Screening crystals that contain germanium for band gap

Among 13 crystals that contain germanium, one with a band gap of 2.9 eV, to within 0.2 eV, is sought. Each candidate is calculated in turn with SCAN in VASP. Before these calculations, all structures had been relaxed with LDA.

Below, each candidate is listed with its known mean atomic mass.

```
candidate     structure  mean atomic mass (u)
Ti4AlGeC2         P-6m2                    39
Ba2Ge2Te3Se3         Cm                   104
SiGeSnN4         P2_1/m                    39
Hf2GeSnO8            Pm                    56
Si5GeN8              Pm                    23
Ba6GeSnO2        P4/mmm                   105
HfGe2SnO8           P-1                    48
SiGe               Imm2                    50
V2GeSnC2           P3m1                    53
HfGeO4           P2_1/m                    53
Hf5GeN8              Pm                    77
Ge2Pb2Te3Se3         Cm                   118
ZrSi2GeN4O2          P1                    31
```

Among crystals that contain germanium, a higher mean atomic mass has mostly gone with a smaller band gap in earlier results. The search uses this to pick the next candidate. A first calculation for SiGe yields 0.6 eV. Too low, so the search moves to a lower mean atomic mass. Si5GeN8, with 23 u, gives 4.8 eV. The target lies below this value, so HfGe2SnO8, at a higher mean atomic mass of 48 u, is calculated next: 2.8 eV. This is the crystal that was looked for, and the search ends.